Calculations with PBEsol in the unnamed code are used to search 11 crystals that contain strontium. The target is an elastic constant C12 of 117 GPa, with a tolerance of 4 GPa. One candidate is calculated at a time. Earlier calculations give the formation energy for every candidate. The following table lists them.

| candidate | formation energy (eV/atom) |
|---|---|
| Sr4CaO5 (I4/m) | −2.8392 |
| SrHfTi2O6 (P4/mmm) | −2.8081 |
| SrGeSn (P-6m2) | −0.4587 |
| SrMnTeO6 (P312) | −1.8918 |
| SrTi2GeO6 (P4/mmm) | −2.6596 |
| SrAl2 (cubic Laves) | −0.2797 |
| BaSrHfTiO6 (P4/nmm) | −3.3013 |
| Sr3SnO (Pm-3m) | −1.5835 |
| SrCaTa2O6 (P4/mmm) | −2.8999 |
| Sr5Ta2Nb2O15 (P-3m1) | −3.0636 |
| Sr3LiAsO6 (R-3c) | −2.4417 |

Among crystals that contain strontium, a higher formation energy mostly goes with a lower elastic constant C12. We use this to guide the search. The first candidate is SrGeSn. Its elastic constant C12 comes out as 71 GPa. The result lies below the target. We therefore turn to a crystal with a lower formation energy: SrMnTeO6, at −1.8918 eV/atom. Its value is 104 GPa. Drawing a straight line through the last two points, we expect the target at a formation energy of roughly −2.4564 eV/atom. We take Sr3LiAsO6 (−2.4417 eV/atom), the nearest remaining. The result is 82 GPa. Contrary to the guide, Sr3LiAsO6 took us further from the target. Evidently the formation energy does not decide everything. We go on. To raise the result, we choose BaSrHfTiO6, whose formation energy of −3.3013 eV/atom is lower. The calculation gives 116 GPa. With this result the target is met. The search ends here.